Crystals of space group Pc: screening by volume per atom

This section searches 15 crystals of space group Pc for one whose volume per atom is 19.314 Å³, within 0.500 Å³. Each candidate is calculated separately with PBEsol in the unnamed code. The following table gives the known mean atomic mass of every candidate.

```
candidate     mean atomic mass (u)
HfTiSe4                       90.4
TiVO4                         27.1
WMoO4                         57.3
SnSiO4                        35.1
MgZnSi2N4                     25.2
HfTiO4                        48.4
TiNbO4                        34.1
La2ZnPd2Sn                   112.5
YIn3O6                        52.9
Ga2CuAgTe3Se                  96.6
AlGaAsP                       50.7
ZrHfS4                        66.3
Mg2SiGeN4                     25.7
AlBSbAs                       58.6
AlGa2BAs2N2                   44.4
```

Earlier results for crystals of space group Pc show that a higher mean atomic mass mostly goes with a larger volume per atom. This tendency guided the choice of candidates.

Mg2SiGeN4 is calculated first and gives 11.210 Å³.

To raise the result, a candidate with a higher mean atomic mass is selected: ZrHfS4 (66.3 u), giving 19.288 Å³.

This crystal is therefore the one sought.